The question is which of 10 crystals that contain sulfur has a shear modulus of 21.8 GPa, within 0.9 GPa. I calculated the shear modulus with r2SCAN+D3(BJ)-ATM in the unnamed plane-wave code, one candidate at a time.

From earlier calculations we already know the volume per atom of every candidate:

```
candidate	volume per atom (Å³)
WMoSe2S2 (P-6m2)	19.44
In2SeS (Pmn2_1)	25.51
MoSeS (P-6m2)	19.40
GaS (R-3m)	21.74
GeSeS (P3m1)	21.51
MgZnSeS (P3m1)	22.52
In2TeS (P3m1)	31.17
Mg3ZnCd2Se3S3 (P31m)	24.38
WSeS (P-6m2)	19.45
In4TeSeS2 (P3m1)	29.58
```

What helps here is that, in earlier results for crystals that contain sulfur, a larger volume per atom has mostly come with a lower shear modulus. So the volume per atom can guide which one to check.

1. Starting with Mg3ZnCd2Se3S3, the calculated shear modulus is 19.1 GPa.
2. Too low. Moving to a smaller volume per atom, the next candidate is GaS (21.74 Å³), which gives 21.7 GPa.

So the answer is GaS, with 21.7 GPa (21.8 GPa wanted), found after two runs.